The goal is to find, among 9 crystals of space group Pmm2, one with a band gap of 2.445 eV ± 0.100 eV. Each candidate is calculated with PBE in PySCF 2.15.1. The geometries used here were relaxed with PBEsol in a separate step. The mean atomic mass of each candidate is already known:

| candidate | mean atomic mass (u) |
|---|---|
| HfTiPb2O6 | 73.68 |
| GaInSbN | 80.08 |
| BaZr2PbO6 | 62.30 |
| ZnCdSeS | 72.21 |
| BaSrZrTiO6 | 46.00 |
| SrZrTiPbO6 | 52.99 |
| GaInSbP | 84.32 |
| TiZnCdPd | 83.02 |
| GaInSbAs | 95.31 |

Earlier results for crystals of space group Pmm2 show that those with a higher mean atomic mass mostly have a smaller band gap. This guides the choice of the next candidate. For TiZnCdPd, the first candidate, the calculated band gap is 0.000 eV. The result is below the target. We move to a lower mean atomic mass and try SrZrTiPbO6 (52.99 u), which gives 2.252 eV. A straight line through the two latest results suggests a mean atomic mass of about 50.42 u. The next run is for BaSrZrTiO6, at 46.00 u, and gives 2.430 eV. It is the crystal that was looked for, found after three runs.